Search over strain along [111] under uniaxial stress for a chosen band gap of AlN (zinc blende)

This search sought the strain along [111] under uniaxial stress giving AlN (zinc blende) a band gap of 3.237 eV, within 0.005 eV. All runs used PBE with Quantum ESPRESSO. Runs were possible only at 0, +0.8, +1.6 and +2.4 %.

The search started at 0 %, which gave 3.299 eV. The search opened at an extreme setting. The value there exceeded the target, so the next run moved inward to +0.8 %, which yielded 3.270 eV. A straight line through the last two runs reached the target at about +1.71 %. The nearest available setting, +1.6 %, gave 3.238 eV. This was within the tolerance, and the search for 3.237 eV ended after three runs.